We want the pressure at which the mean nearest-neighbour distance of TiTa2Nb2N5 (R3m) comes to 2.170 Å, give or take 0.001 Å, and we are finding it with PBE in the unnamed code. We can carry out the calculations at 0, 4, 8 and 12 GPa, and at no other settings.

First up is the run at 0 GPa, which gives 2.179 Å. So far the result is too high. Since pressure usually brings the atoms closer together, we moved to 4 GPa next, and that gave 2.170 Å. This is close enough to the target of 2.170 Å, and we stop after two runs.